Which of 13 crystals that contain zinc has an effective electron mass of 0.41 mₑ, within 0.01 mₑ? The effective electron mass is calculated with WC in GPAW, one candidate at a time. From earlier calculations, the band gap of every candidate is already known.

```
candidate                 band gap (eV)
ZnSnP2 (I-42d)                     0.78
ZnAl2S4 (spinel)                   2.37
ZnSiP2 (I-42d)                     1.17
ZnO (zinc blende)                  0.60
MgZnCdTe3 (P3m1)                   0.95
ZnCd2F6 (P-3m1)                    2.84
CdZnS2 (P6_3mc)                    1.25
MgZnCdS3 (P3m1)                    1.60
Zn4TeSe2S (Pm)                     0.67
Zn3CdSe2S2 (P3m1)                  0.70
KZnF3 (cubic perovskite)           3.68
Zn2TeSe (Pmc2_1)                   1.04
Zn3CdSe3S (R3m)                    1.07
```

The choice rests on earlier results for crystals that contain zinc, in which a larger band gap mostly comes with a larger effective electron mass. The first calculation, for Zn3CdSe2S2, gives 0.11 mₑ. Too low, so the search moves to a larger band gap. ZnAl2S4, at 2.37 eV, gives 0.42 mₑ. Its result matches the target of 0.41 mₑ within the tolerance, and the search stops after two runs.